Among 12 palladium-doped crystals that contain nickel, which one has a change in volume per atom of 1.06 %, within 0.07 %? PBEsol calculations in the unnamed plane-wave code are run for one candidate at a time. The table below gives the distance to the site's neighbours of every candidate. These values come from earlier calculations.

| candidate | crystal structure | defect | mean distance to neighbours (Å) |
|---|---|---|---|
| SrNi4O8 | R-3m | Pd-doped, cell of 26 atoms | 1.973 |
| Al6NiPt3 | P3m1 | Pd-doped, cell of 30 atoms | 2.683 |
| MnNi3 | Cu3Au type | Pd-doped, cell of 32 atoms | 2.535 |
| Ni3Pt | Cu3Au type | Pd-doped, cell of 32 atoms | 2.597 |
| MnFeNi6 | Fm-3m | Pd-doped, cell of 32 atoms | 2.532 |
| Al2Ni3Cu3 | P-4m2 | Pd-doped, cell of 32 atoms | 2.568 |
| LaNi5 | P6/mmm | Pd-doped, cell of 36 atoms | 2.539 |
| Al2Ni3 | P4/mmm | Pd-doped, cell of 40 atoms | 2.651 |
| Zn6Ni5Au | Pmmm | Pd-doped, cell of 24 atoms | 2.610 |
| MnFe3Ni2Pt2 | Pmmm | Pd-doped, cell of 32 atoms | 2.596 |
| NiCu | P4/mmm | Pd-doped, cell of 32 atoms | 2.540 |
| Ti2NiPtSi2 | Pmn2_1 | Pd-doped, cell of 24 atoms | 2.690 |

For palladium-doped crystals that contain nickel, earlier results indicate that the change in volume per atom is mostly smaller where the distance to the site's neighbours is larger. The search uses this to decide which candidate to try.

1. Run 1 is Pd-doped Al6NiPt3. Its change in volume per atom comes out as -0.06 %.
2. This is too low. The next candidate is Pd-doped MnFeNi6, whose distance to the site's neighbours is smaller, at 2.532 Å. It gives 1.48 %.
3. A linear estimate from the last two results gives a distance to the site's neighbours of about 2.573 Å. The nearest candidate left is Pd-doped Al2Ni3Cu3 (2.568 Å). Result: 1.37 %.
4. This is too high. The next candidate is Pd-doped Zn6Ni5Au, whose distance to the site's neighbours is larger, at 2.610 Å. It gives 1.71 %.
5. The result for Pd-doped Zn6Ni5Au moved away from the target, against the rule of thumb. So the distance to the site's neighbours is not all that counts. The search goes on. Since the result was above the target, I moved to a larger distance to the site's neighbours and took Pd-doped Al2Ni3 (2.651 Å). This gave 1.04 %.

Result: Pd-doped Al2Ni3, with 1.04 %. This meets the target.